## Determination of the share of Li replaced by Na at which LiF (rock salt) attains a prescribed mean nearest-neighbour distance

The aim is to find the share of Li replaced by Na that brings the mean nearest-neighbour distance of LiF (rock salt) to 1.98 Å, within 0.02 Å. This is done by a sequence of calculations with r2SCAN+D4 in the unnamed plane-wave code. The settings open to calculation are restricted to 0, 25, 75 and 100 %.

At 75 %, the first run yields 2.24 Å. Because the value is too high and the direction of the required change is not yet known, a second calculation is performed at 0 %. The result is 1.99 Å. Since this falls within the tolerance, the search is complete, two runs having been made.